**Maximum zone-centre phonon frequency without LO shift of crystals of two elements: selection of a candidate**

The maximum zone-centre phonon frequency without LO shift of 16 crystals of two elements is calculated one candidate after another with PBEsol in VASP, until one is within 20.0 cm⁻¹ of 228.3 cm⁻¹.

For each candidate, the mean nearest-neighbour distance is already known from earlier calculations and is shown in the table.

```json
[
  {"candidate": "Mg3P2", "structure": "P-3m1", "mean nearest-neighbour distance (Å)": 2.579},
  {"candidate": "CuBr", "structure": "zinc blende", "mean nearest-neighbour distance (Å)": 2.421},
  {"candidate": "Ti3Ni2", "structure": "P-3m1", "mean nearest-neighbour distance (Å)": 2.495},
  {"candidate": "Si9C", "structure": "I-4", "mean nearest-neighbour distance (Å)": 2.130},
  {"candidate": "Hf2Cd", "structure": "I4/mmm", "mean nearest-neighbour distance (Å)": 3.033},
  {"candidate": "ScAu", "structure": "CsCl type", "mean nearest-neighbour distance (Å)": 2.907},
  {"candidate": "PdSn", "structure": "NiAs type", "mean nearest-neighbour distance (Å)": 2.724},
  {"candidate": "La2O3", "structure": "R-3", "mean nearest-neighbour distance (Å)": 2.369},
  {"candidate": "Mn2B", "structure": "I4/mcm", "mean nearest-neighbour distance (Å)": 2.106},
  {"candidate": "AgMo3", "structure": "Cmmm", "mean nearest-neighbour distance (Å)": 2.692},
  {"candidate": "BaN2", "structure": "I4/mmm", "mean nearest-neighbour distance (Å)": 1.709},
  {"candidate": "LiBr", "structure": "rock salt", "mean nearest-neighbour distance (Å)": 2.705},
  {"candidate": "TaPt", "structure": "P4/nmm", "mean nearest-neighbour distance (Å)": 2.685},
  {"candidate": "Zn3Au", "structure": "P-6m2", "mean nearest-neighbour distance (Å)": 2.652},
  {"candidate": "HfPd2", "structure": "I4/mmm", "mean nearest-neighbour distance (Å)": 2.767},
  {"candidate": "AlP", "structure": "P6_3/mmc", "mean nearest-neighbour distance (Å)": 2.347}
]
```

For crystals of two elements, earlier results indicate that the maximum zone-centre phonon frequency without LO shift is mostly lower when the mean nearest-neighbour distance is larger. This rule guided the next choice. The first candidate is AlP, with a maximum zone-centre phonon frequency without LO shift of 459.1 cm⁻¹. The value is above the target, and Mg3P2, with a larger mean nearest-neighbour distance of 2.579 Å, is tried next. It gives 338.5 cm⁻¹. From the last two results, a linear estimate gives roughly 2.791 Å for the mean nearest-neighbour distance. The candidate left that comes nearest is HfPd2 (2.767 Å). It gives 193.0 cm⁻¹. A straight line through the last two results puts the target at a mean nearest-neighbour distance of about 2.721 Å. Of the candidates left, PdSn comes nearest, with 2.724 Å, and it gives 220.7 cm⁻¹. This is the crystal being searched for, and the search ends after four runs.